Which of 12 films with (11-20) faces has an ionisation energy of 5.313 eV, within 0.080 eV? To find out, the ionisation energy is calculated with PBEsol in VASP 6.6.1 for one candidate at a time.

The table below lists the band gap of each candidate, as known from earlier calculations.

| candidate | crystal structure | film | band gap (eV) |
|---|---|---|---|
| GaIn2As3(11-20) | P3m1 | 8.4 Å | 0.950 |
| In5As3P2(11-20) | R3m | 6.4 Å | 0.434 |
| Al2O3(11-20) | R3m | 7.6 Å | 3.194 |
| In2SbP(11-20) | R3m | 8.8 Å | 0.912 |
| AlGaBi2(11-20) | P3m1 | 4.5 Å | 1.123 |
| SiGe3(11-20) | P3m1 | 9.9 Å, H-capped | 1.074 |
| CsClO3(11-20) | R3m | 6.3 Å | 5.424 |
| Al5Ga3In2N10(11-20) | – | 8 Å, In at the surface | 1.365 |
| Al3In2P5(11-20) | R3m | 8.0 Å | 1.284 |
| Hg2AsI(11-20) | R3m | 6.7 Å | 1.574 |
| Al4InAs3P2(11-20) | R3m | 8.0 Å | 1.128 |
| YScN2(11-20) | – | 8 Å, Sc at the surface | 1.212 |

Among films with (11-20) faces, a larger band gap mostly goes with a higher ionisation energy, as earlier results show. This tells us which candidates to try first.

The first candidate is CsClO3(11-20). Its ionisation energy is 6.421 eV. We are above the target, so a crystal with a smaller band gap comes next. For Hg2AsI(11-20), with 1.574 eV, the value is 5.510 eV. From a straight line through the two latest results, the target should be near a band gap of 0.741 eV. The nearest candidate left is In2SbP(11-20), at 0.912 eV, with a result of 4.862 eV. Drawing a straight line through the last two results, we expect the target near a band gap of 1.373 eV. The closest remaining candidate is Al5Ga3In2N10(11-20) (1.365 eV), which yields 5.269 eV. The result agrees with the target within the tolerance, so the search ends with this crystal.